**Finding the thickness of a film with (001) faces that gives Ta2ZnO6 (P4_2/mnm) a chosen electron affinity**

Our task is to find the thickness of a film with (001) faces for which the electron affinity of Ta2ZnO6 (P4_2/mnm) comes to 4.790 eV, allowing a deviation of 0.009 eV. The calculations are done with PBEsol in VASP. The calculations can only be run at the following settings: 4.6, 9.2, 13.7 and 18.3 Å.

We begin at 9.2 Å and obtain 4.952 eV. This is too high, and a single run does not tell us which way to go. So we make a second run, at 18.3 Å, which gives 4.796 eV. This meets the target within the tolerance, and the search stops here. All together, two runs were made.